**Which biaxial strain in the (0001) plane gives Ta2NbO6 (P-3m1) the density of states near the Fermi level we want**

The question here is at which biaxial strain in the (0001) plane the density of states near the Fermi level of Ta2NbO6 (P-3m1) reaches 0.550 states/eV per atom, within 0.020 states/eV per atom. We answer it with revPBE calculations in GPAW 26.7.0. The structures used here come from an earlier relaxation with PBE. The available settings are -2.4, -1.2, 0, +1.2 and +2.4 %, and no others can be run.

The first result, at −1.2 %, is 0.706 states/eV per atom. That is too high, and from one run we cannot tell which way to go, so the second run is at 0 %. It gives 0.553 states/eV per atom. This falls inside the tolerance, so the search is finished.